The aim is to find the pressure at which the mean nearest-neighbour distance of W5Mo3 (P2) equals 2.7157 Å to within 0.0020 Å. Calculations were performed with r2SCAN in GPAW 26.7.0. The computed settings are restricted to 0, 4, 8, 12 and 16 GPa.

At 0 GPa, the first calculation yields 2.7391 Å.

The result is too high. The side of the next step is fixed by the fact that pressure usually brings the atoms closer together, and the run at 8 GPa gave 2.7148 Å.

With this result inside the tolerance, the search is complete. It required two runs.